Using rVV10 in the unnamed code, we determine at which pressure the lattice parameter b of Te2C (Pbcn) comes to 7.99 Å, within 0.04 Å. For this question, results exist at 0, 0.5, 1 and 2 GPa only.

The search starts at 0 GPa, and the value there is 8.23 Å. Because pressure usually shortens the lattice parameters, a result that is too high tells us which side to search on. The next run uses 1 GPa and gives 8.00 Å. The value is within the tolerance, which completes the search after two runs.